The question here was which of the 14 crystals that contain platinum reaches a formation energy of -2.48 eV/atom to within 0.08 eV/atom. I used PBE+U in VASP and calculated the candidates one after the other. The candidates and their known mean atomic mass are given in the following table.

```
candidate,structure,mean atomic mass (u)
Ca3VPtO6,R-3c,42.02
Eu2Tm3Pt3,P6_3/mcm,174.49
Eu3Tb5In2Pt2,F-43m,155.86
Li4EuPt,Pmma,62.47
CsNiPtF6,Imma,55.63
V4Pt3O13,R3m,49.85
MgMnPtO4,Imma,48.33
Gd4ZnPt,F-43m,148.24
EuGa4Pt4,P6_3/mmc,134.57
Gd6GaPt2,Immm,155.93
Gd3Au7Pt4,Pnnm,187.92
Eu2Pt2Sn,P4/mbm,162.56
GdPt2Rh2,Fddd,150.65
Fe2Pd3PtO8,P-1,53.86
```

Earlier results for crystals that contain platinum show that those with a higher mean atomic mass mostly have a higher formation energy. I used this to guide my choice.

I began the search with GdPt2Rh2 and obtained -0.27 eV/atom.

To bring the result down, I went to Ca3VPtO6, which has a lower mean atomic mass (42.02 u). Its result was -2.50 eV/atom.

So this is the crystal I was searching for, and I stopped at this point.